Target: a band gap of 4.46 eV for Li2CO3 (C2/c), with a tolerance of 0.40 eV. We vary the share of O replaced by S and calculate each case with HSE06@PBE in GPAW. The atoms sit where a prior PBEsol relaxation put them. The settings we can actually compute are 0, 16.7, 66.7, 83.3 and 100 %, and no others.

We start at 83.3 % and get 2.81 eV. The value falls short, but one run gives no direction. At 66.7 % we get 3.03 eV.

That step went the right way but not far enough, so we go on to 0 %. It gives 7.22 eV. The target lies between the results at 0 % and 66.7 %, so we try 16.7 % in between. It gives 5.25 eV. 16.7 % and 66.7 % are neighbouring settings, and the target of 4.46 eV lies between their results. Neither result is within the tolerance, though. The closer one is 16.7 %, at 5.25 eV. A straight line between the two results reaches 4.46 eV at about 34 %.

All the runs so far appear below, from first to last.

| share replaced (%) | band gap (eV) |
|---|---|
| 83.3 | 2.81 |
| 66.7 | 3.03 |
| 0 | 7.22 |
| 16.7 | 5.25 |